**Search over strain along a shortest lattice vector under uniaxial stress for a target film height in VWTe2Se2 (single layer)**

The strain along a shortest lattice vector under uniaxial stress is sought at which VWTe2Se2 (single layer) has a film height of 3.91 Å (tolerance 0.01 Å). Runs are done with PBEsol in GPAW. Calculations are restricted to the settings 0, +1.5, +3 and +6 %.

Run 1 at +6 %: 3.82 Å.

Setting +3 % was chosen next. The first run, at the end of the available range, had given a value below the target, which leaves only settings on one side. The run with +3 % gives 3.86 Å.

A straight line through the last two runs reaches the target at about -0.8 %. The nearest available setting, 0 %, gives 3.91 Å.

This agrees with the target within tolerance, which ends the search.